Search for the pressure that gives MgCl2 (R-3m) a target volume per atom

The question is at which pressure the volume per atom of MgCl2 (R-3m) reaches 20.527 Å³, within 0.100 Å³. Calculations with PBE+D3(BJ) in VASP answer it. No runs can be made at settings other than 0, 1, 2 and 4 GPa.

The search starts at 0 GPa. The result is 22.121 Å³.

Status: the value is too high. Known relation: pressure lowers the volume per atom. Next setting: 2 GPa. Result: 20.534 Å³.

This value is within the tolerance around the target of 20.527 Å³. The search is complete after two runs.